Among 8 crystals of space group R3m, we looked for one with a minimum direct gap of 0.27 eV, allowing 0.05 eV, and evaluated the candidates one by one with PBEsol in Quantum ESPRESSO 7.5.

From earlier calculations, the candidates have the following values of volume per atom.

| candidate | volume per atom (Å³) |
|---|---|
| GaInO3 | 11.5 |
| Cs2GeI3Cl3 | 36.7 |
| SrSnPCl | 28.7 |
| ZrHfGe2O6 | 14.0 |
| Cd2SnPb2Se5 | 25.3 |
| Zn4CdTe5 | 29.2 |
| BaSrBrN | 26.0 |
| Al3GaAs2P2 | 21.6 |

The choice is guided by earlier results for crystals of space group R3m, in which a larger volume per atom mostly came with a smaller minimum direct gap. Starting with ZrHfGe2O6, we obtain 3.57 eV. The value is above the target, and the next candidate therefore has a larger volume per atom. For Cs2GeI3Cl3, with 36.7 Å³, the result is 0.26 eV. That is close enough to the target, 0.27 eV, and the search ends with this crystal after two runs.